**Density of YSc4N5 (Immm) as a function of biaxial strain in the (001) plane**

This section determines, by PET-OMAD-S+D3(BJ) calculations in UPET, the biaxial strain in the (001) plane that brings the density of YSc4N5 (Immm) to 4.930 g/cm³ within 0.010 g/cm³. The set of permitted settings is restricted to -1.6, -0.8, 0, +0.8 and +1.6 %.

The first run, at 0 %, gives 4.891 g/cm³. Present result: too low. Relevant relation: stretching a crystal usually lowers its density. Next setting: -0.8 %. Result at -0.8 %: 4.951 g/cm³. Between the neighbouring settings -0.8 % and 0 % the result passes 4.930 g/cm³, yet both results lie outside the tolerance. The best available setting is -0.8 %, giving 4.951 g/cm³. A linear estimate puts the target at roughly -0.52 %.